## Target mean nearest-neighbour distance: a search among crystals that contain cadmium

The aim is to find, among 13 crystals that contain cadmium, one with a mean nearest-neighbour distance of 2.00 Å within 0.03 Å. Candidates are calculated one by one using PBE in VASP.

The table below gives the known mean atomic mass of every candidate.

```
candidate   structure  mean atomic mass (u)
Mg2CdCo3O6       P3m1                 36.15
Ca2ZnCdS4      P4/mmm                 48.27
La2CdSi          Amm2                104.58
Cd2HgSeS2        Imm2                 94.75
MgCdSn2O4          Pm                 54.77
MgCd3O4            Cm                 53.19
ZnIn4CdO8       F-43m                 54.65
Mg2CdN2         P-3m1                 37.81
ZnCdPt2F12        P-1                 49.75
Cd2SeS         Pmn2_1                 83.96
ZnCdF4           Cmmm                 42.30
BaSrCd4As4      P-3m1                 97.43
Cd2PbSe2S       I-4m2                103.67
```

The search draws on a trend seen in earlier results for crystals that contain cadmium, where a higher mean atomic mass mostly comes with a larger mean nearest-neighbour distance. The first candidate is Cd2HgSeS2, with a calculated mean nearest-neighbour distance of 2.60 Å. The result lies above the target. We therefore move to a lower mean atomic mass and try ZnCdPt2F12 (49.75 u), which gives 1.99 Å. With this result inside the tolerance, the crystal sought has been found.